# Selecting one of the crystals that contain indium by its formation energy

A formation energy of −0.9302 eV/atom, within 0.0700 eV/atom, is sought among 9 crystals that contain indium. Candidates are calculated one after another with PBEsol in Quantum ESPRESSO.

The table lists the candidates with their volume per atom. The values come from earlier calculations.

| candidate | volume per atom (Å³) |
|---|---|
| In6AgHg (P-6m2) | 23.91 |
| AlGa2In2As3P2 (Cm) | 23.67 |
| ZnIn2Se4 (Aem2) | 26.37 |
| Hf2In3Au3 (Amm2) | 19.41 |
| In3AsPN (P3m1) | 22.66 |
| YScIn2N4 (R3m) | 12.60 |
| In2Si2O7 (C2/m) | 11.97 |
| GaIn2As2N (P3m1) | 21.77 |
| Y2Sc3InN6 (Cm) | 12.48 |

The search was guided by earlier results for crystals that contain indium. In these, the formation energy is mostly higher where the volume per atom is larger.

The first candidate is In6AgHg. Its formation energy is 0.0365 eV/atom.

This lies above the target. A smaller volume per atom is needed. GaIn2As2N has 21.77 Å³ and gives −0.0592 eV/atom.

The value is too high. The search moves to a smaller volume per atom. YScIn2N4, with 12.60 Å³, gives −0.9079 eV/atom.

This is the crystal that was looked for. No further crystals were checked.